Search for a target electron affinity among films with (11-20) faces

Among 15 films with (11-20) faces, one is sought whose electron affinity equals 3.557 eV within 0.080 eV. Each candidate is calculated in turn with WC in GPAW. Before these calculations, the structures had been relaxed with PBEsol.

The following table summarizes the band gap of the candidates, as obtained in earlier calculations.

| candidate | crystal structure | film | band gap (eV) |
|---|---|---|---|
| CdZnS2(11-20) | – | 8 Å, S at the surface | 2.13 |
| Zn2TeS(11-20) | R3m | 6.1 Å | 1.80 |
| Ga4AsPN2(11-20) | – | 7 Å, P at the surface | 0.65 |
| InTlS2(11-20) | R-3m | 7.7 Å | 0.92 |
| Ga4SbAsN2(11-20) | – | 7 Å, Sb at the surface | 0.57 |
| KBrO3(11-20) | R3m | 11.8 Å | 4.00 |
| AlSb(11-20) | wurtzite | 6.5 Å | 0.52 |
| B2CS(11-20) | R3m | 8.7 Å | 0.55 |
| Hg2SeS(11-20) | P3m1 | 8.5 Å | 0.88 |
| MgZnSe2(11-20) | R3m | 6.1 Å | 2.32 |
| SnPbTe2(11-20) | R-3m | 4.5 Å | 0.91 |
| Al2GaP3(11-20) | P3m1 | 5.8 Å | 0.39 |
| AlBN2(11-20) | P3m1 | 5.7 Å | 2.37 |
| GaInSb2(11-20) | P3m1 | 6.7 Å | 0.50 |
| BiSb(11-20) | R3m | 6.7 Å | 0.19 |

Among films with (11-20) faces, a larger band gap has mostly gone with a smaller electron affinity in earlier results, and the search makes use of this. The search begins with Hg2SeS(11-20), and the calculation gives 4.691 eV. Since the result is above the target, a crystal with a larger band gap is chosen next. This is AlBN2(11-20), whose band gap is 2.37 eV, and its result is 2.748 eV. A straight line fitted to the previous two results reaches the target at a band gap of about 1.75 eV. Of those not yet calculated, Zn2TeS(11-20) (1.80 eV) comes nearest and yields 3.728 eV. A linear estimate from the last two results suggests a band gap of roughly 1.90 eV. The closest remaining candidate is CdZnS2(11-20) (2.13 eV), which yields 4.002 eV. The result for CdZnS2(11-20) moved away from the target, against the rule of thumb, so the band gap is not the only factor that matters. The search continues. Since the result is above the target, a crystal with a larger band gap is chosen next. This is MgZnSe2(11-20), whose band gap is 2.32 eV, and its result is 3.536 eV. Since this result is within the tolerance of the target value, the search among the candidates is complete.